The aim is the biaxial strain in the (0001) plane at which the mean nearest-neighbour distance of GaGe2SbTe5 (P3m1) comes to 2.8811 Å, within 0.0020 Å. The runs use LDA in SIESTA 5.4.2. Only the settings -1.5, 0, +1.5 and +3 % can be computed.

Run one, at 0 %: 2.8942 Å. The current value is too high, and stretching a crystal usually moves its atoms apart. This points to -1.5 % as the next setting. It gives 2.8803 Å.

That result meets the target of 2.8811 Å within the tolerance. The search stops after two runs. Interpolating between the runs places exactly 2.8811 Å at about -1.41 %.